# Which of the films that contain boron has the wanted ionisation energy

We search 15 films that contain boron for one with an ionisation energy of 5.12 eV, within 0.10 eV. One candidate at a time is calculated with r2SCAN in VASP. The crystal structures were relaxed beforehand with a different method, PBE.

Each candidate's band gap is known from earlier calculations. The values are:

```json
[
  {"candidate": "AlB2P3(11-20)", "crystal structure": "P3m1", "film": "6.8 Å", "band gap (eV)": 0.96},
  {"candidate": "BP(10-10)", "crystal structure": "wurtzite", "film": "16.6 Å", "band gap (eV)": 0.65},
  {"candidate": "CsNa2BO3(100)", "crystal structure": "–", "film": "9 Å, O at the surface", "band gap (eV)": 2.27},
  {"candidate": "RbBH4(001)", "crystal structure": "F-43m", "film": "17.4 Å", "band gap (eV)": 6.36},
  {"candidate": "Al2B5N7(110)", "crystal structure": "–", "film": "9 Å, Al at the surface", "band gap (eV)": 0.49},
  {"candidate": "AlBAs2(11-20)", "crystal structure": "R3m", "film": "9.3 Å", "band gap (eV)": 0.68},
  {"candidate": "GaBPN(11-20)", "crystal structure": "R3m", "film": "9.6 Å", "band gap (eV)": 1.18},
  {"candidate": "LaBO3(010)", "crystal structure": "P2_1/m", "film": "5.1 Å", "band gap (eV)": 4.12},
  {"candidate": "Sc3Al2BN6(11-20)", "crystal structure": "–", "film": "9 Å, B at the surface", "band gap (eV)": 1.11},
  {"candidate": "Al2GaB3P3N3(10-10)", "crystal structure": "P31m", "film": "4.8 Å", "band gap (eV)": 1.77},
  {"candidate": "Cs3Na6B3Se2O7(100)", "crystal structure": "–", "film": "9 Å, Se at the surface", "band gap (eV)": 2.17},
  {"candidate": "B2PN(11-20)", "crystal structure": "R3m", "film": "8.7 Å", "band gap (eV)": 0.56},
  {"candidate": "LiGeBO4(100)", "crystal structure": "I-4", "film": "11.4 Å", "band gap (eV)": 3.95},
  {"candidate": "BSb(110)", "crystal structure": "–", "film": "8 Å, Sb at the surface", "band gap (eV)": 0.43},
  {"candidate": "YB6(111)", "crystal structure": "Pm-3m", "film": "4.7 Å", "band gap (eV)": 0.22}
]
```

To decide which candidate to try, we use what is known about films that contain boron. Earlier results show that those with a larger band gap mostly have a higher ionisation energy. The first calculation is for LiGeBO4(100) and gives 7.58 eV. The result is above the target. The next choice is a crystal with a smaller band gap: B2PN(11-20), at 0.56 eV. It gives 5.01 eV. Linear estimate: a band gap of about 0.71 eV. Nearest candidate left: AlBAs2(11-20), with 0.68 eV. Result: 5.15 eV. The value is within the tolerance. This crystal is therefore the one sought, and the search ends after three runs.